### On the biaxial strain in the (001) plane needed for a given mean nearest-neighbour distance in HfNiGe (half-Heusler)

At which biaxial strain in the (001) plane does the mean nearest-neighbour distance of HfNiGe (half-Heusler) reach 2.4885 Å, within 0.0020 Å? Calculations with PBEsol in VASP answer this. Runs could be performed at -2, -1, 0, +1 and +2 % and at no other settings.

A first calculation at 0 % gives 2.5042 Å. The value so far was too high. Since stretching a crystal usually moves its atoms apart, the next run moved to −1 %, which gave 2.4940 Å.

A straight line through the last two runs reaches the target at about −1.5 %. The nearest available setting is −2 %, which gives 2.4844 Å. No setting met the target. The neighbouring settings −2 % and −1 % bracket the target of 2.4885 Å, but neither result falls within the tolerance. The closer of the two is −2 %, with 2.4844 Å, and a straight line between the two results reaches the target at about −1.6 %.